### Finding the share of Sc replaced by Al that gives Sc3BiO6 (R3) the lattice parameter a we want

Our goal here is a lattice parameter a of 5.543 Å for Sc3BiO6 (R3), within 0.020 Å. We vary the share of Sc replaced by Al and calculate each setting with PBE in Quantum ESPRESSO. The runs are limited to 0, 33.3, 66.7 and 100 %, and nothing in between.

Our first try is at 33.3 %, and it comes out at 5.391 Å. That is too low, and one run doesn't tell us which way to go, so we try 66.7 % next, which gives 5.274 Å. We went the wrong way, so the next run is at 0 %, on the other side. It gives 5.543 Å. That falls inside the tolerance around the target, and we are done after three runs.

This table collects the runs described above, in the order we did them.

| share replaced (%) | a (Å) |
|---|---|
| 33.3 | 5.391 |
| 66.7 | 5.274 |
| 0 | 5.543 |